The question is: what biaxial strain in the (001) plane brings the effective hole mass of HfGeO4 (Cmmm) to 1.69 mₑ, to within 0.01 mₑ? The calculations use LDA in SIESTA. Only the following settings can be used in a run: -1, 0, +1 and +2 %.

We start at -1 %. The result is 1.58 mₑ. The result of the first run, made at the edge of the range of settings, was below the target. This leaves settings on one side only. Of these, 0 % is run next, with the result 1.61 mₑ. The linear estimate from the last two runs is about +2.7 %. At +2 %, the nearest available setting, the result is 1.69 mₑ. No further runs are needed, because this value is within the tolerance. In total, the search took three runs.

The runs described in this section appear in the table below, in the order in which they were carried out.

| strain (%) | hole mass (mₑ) |
|---|---|
| -1 | 1.58 |
| 0 | 1.61 |
| 2 | 1.69 |